There are 11 candidates, all crystals that contain selenium. The goal is a maximum zone-centre phonon frequency without LO shift of 187.59 cm⁻¹, with a tolerance of 4.00 cm⁻¹. Calculations use LDA in SIESTA 5.4.2, one crystal at a time. Earlier calculations give the volume per atom of each candidate:

| candidate | structure | volume per atom (Å³) |
|---|---|---|
| ZrSe2 | CdI2 type | 23.73 |
| Ca2SeS | P-6m2 | 28.26 |
| Mo2SeS3 | P3m1 | 17.65 |
| ZnCdHgSe3 | P3m1 | 25.38 |
| Hg2SeS | P3m1 | 26.58 |
| TaSe2 | CdI2 type | 20.31 |
| ZrHfSe2S2 | Pm | 21.88 |
| Zn4TeSe2S | P3m1 | 22.73 |
| MgGa2Se4 | R-3m | 23.54 |
| TiSnSe3S | Cm | 22.48 |
| CdHgTeSe | R3m | 30.64 |

The choice is guided by earlier results for crystals that contain selenium. There, a larger volume per atom usually means a lower maximum zone-centre phonon frequency without LO shift. The opening candidate, TiSnSe3S, yields 324.73 cm⁻¹. The result is too high. Next is Ca2SeS, with a larger volume per atom (28.26 Å³). It gives 245.60 cm⁻¹. Too high. CdHgTeSe, with a larger volume per atom of 30.64 Å³, comes next. It yields 189.41 cm⁻¹. This is the crystal that was looked for. The search took three runs.